Finding the isotropic strain at which LiF (rock salt) reaches a target pressure

The question addressed here is which isotropic strain brings the pressure of LiF (rock salt) to 8.1 GPa, to within 0.6 GPa, and it is answered by a series of PBEsol calculations with the unnamed code. Only the settings -3, -2.5, -1, -0.5, +0.5, +1, +1.5, +2, +2.5 and +3 % are admissible in the runs, which means that the search proceeds over these values alone.

We begin at +0.5 %, where the calculation yields -1.1 GPa.

As the current result is too low and compressing the lattice raises the pressure, the search continues on the side this indicates, with -2.5 %. That run gives 6.4 GPa.

Drawing a straight line through the two most recent results, we estimate that the target is reached near -3.18 %. We therefore run at -3 %, the closest available setting, and obtain 8.0 GPa.

The target of 8.1 GPa is thus met within the tolerance, which concludes the search.